## Searching single layers that contain chlorine for a target electron affinity

Goal: find which of 15 single layers that contain chlorine comes to an electron affinity of 3.105 eV, within 0.100 eV. I ran HSE06 in VASP 6.6.1, one candidate after another. All structures come from an earlier relaxation with PBEsol. The table below gives the band gap of each candidate, taken from earlier calculations.

| candidate | band gap (eV) |
|---|---|
| NiCl2 | 4.13 |
| MgHgCl4 | 4.18 |
| AsCl3 | 3.89 |
| NaBiCl4 | 3.80 |
| InClO | 4.26 |
| ZrHfSn2N4Cl4 | 2.59 |
| VCl3 | 2.83 |
| CuCl | 3.27 |
| AgBiCl4 | 2.97 |
| CaZnCl4 | 5.86 |
| InCl3 | 5.49 |
| BiSbCl6 | 3.70 |
| AlClO | 7.48 |
| LuCl3 | 6.86 |
| ZrSnN2Cl2 | 2.52 |

Earlier results for single layers that contain chlorine show that those with a larger band gap mostly have a smaller electron affinity. I used this to guide the choice.

I started with InClO, which gives 4.441 eV. Above the target, so I went to a larger band gap. CaZnCl4 (5.86 eV) gives 3.043 eV. This is the crystal I was looking for, so the search ends here.